Target: a minimum direct gap of 3.849 eV, within 0.090 eV. Candidates: 10 crystals that contain magnesium. I calculate them one by one with mBJ, in VASP 6.6.1. The geometries come from an earlier PBEsol relaxation.

Known mean atomic mass for all candidates:

| candidate | structure | mean atomic mass (u) |
|---|---|---|
| Mg3ScGaO6 | R3m | 25.78 |
| Mg3ZnSn2O8 | R-3m | 35.98 |
| MgCd3Se4 | P-43m | 84.68 |
| MgSnSeS | R3m | 63.51 |
| Mg4CdO5 | Immm | 28.96 |
| MgCd3S4 | R3m | 61.22 |
| MgZnO2 | P-6m2 | 30.42 |
| MgZn2SeS2 | P3m1 | 49.69 |
| Mg2SnO4 | spinel | 33.05 |
| Mg2Zn3CdSe6 | P3m1 | 69.25 |

My choice follows earlier results for crystals that contain magnesium, in which the minimum direct gap is mostly smaller where the mean atomic mass is higher.

Mg3ScGaO6 comes first. It gives 4.659 eV. The result is above the target, so the next pick has a higher mean atomic mass. That is Mg3ZnSn2O8, with 35.98 u, and it gives 2.834 eV. A linear estimate gives a mean atomic mass of about 30.31 u. Among the remaining candidates, MgZnO2 is closest with 30.42 u. It gives 3.848 eV. That is the crystal sought. I needed three runs to find it.